On the choice of share of B replaced by Ga for a given band gap of BN (P-6m2)

This search seeks the share of B replaced by Ga for which BN (P-6m2) has a band gap of 3.38 eV, with a tolerance of 0.10 eV. Each run is a vdW-DF3-opt2 calculation performed in Quantum ESPRESSO 7.5. All structures were first relaxed using r2SCAN+rVV10, and the present calculations were performed on these relaxed structures. Within this study, a crystal can be evaluated at 0, 16.7, 50, 83.3 and 100 % only.

The initial setting is 83.3 %. This gives 1.81 eV. The value is too low. Since one run alone does not indicate the direction, a further calculation is performed at 16.7 %. It yields 3.41 eV. The result lies within the tolerance, so the search is concluded.